Find which of 10 crystals of space group Fm-3m has a mean nearest-neighbour distance within 0.03 Å of 3.48 Å. Each candidate is calculated in turn, using r2SCAN in VASP 6.6.1. Known values of mean atomic mass for the candidates:

| candidate | mean atomic mass (u) |
|---|---|
| Ba2TiSnO6 | 53.72 |
| LiScAg2Cl6 | 48.03 |
| K2CaMgF6 | 25.66 |
| Cs3ScCl6 | 65.64 |
| Li8ICl7 | 26.91 |
| Mg2ZrPbO6 | 44.30 |
| Tl2MoCl6 | 79.71 |
| SrCaZr2O6 | 40.61 |
| SrYPb6 | 177.47 |
| K2InAgBr6 | 78.03 |

For crystals of space group Fm-3m, earlier results show the mean nearest-neighbour distance is mostly larger where the mean atomic mass is higher. That points the way.

First, Li8ICl7: 2.57 Å. Below target, so the next candidate has a higher mean atomic mass. This is Tl2MoCl6, at 79.71 u, giving 2.63 Å. Too low. We therefore take SrYPb6, whose mean atomic mass is higher (177.47 u), and obtain 3.48 Å. We have found the crystal matching 3.48 Å, after three runs.